## LiAlO2 (R-3m): lattice parameter c controlled by pressure

A series of PBEsol calculations with Quantum ESPRESSO 7.5 was used to identify the pressure at which the lattice parameter c of LiAlO2 (R-3m) comes to 14.13 Å, within 0.01 Å. Calculations are available only at the following settings: 0, 1.5, 3 and 4.5 GPa.

The first run, at 0 GPa, gives 14.20 Å. Because pressure usually shortens the lattice parameters, a value that is too high indicates on which side the target lies. The next run was therefore made at 3 GPa and yielded 14.06 Å.

Drawing a straight line through the two most recent runs gives an estimate of about 1.5 GPa. The nearest setting available is 1.5 GPa, which yields 14.13 Å. With the target of 14.13 Å reproduced within the tolerance, the search is complete.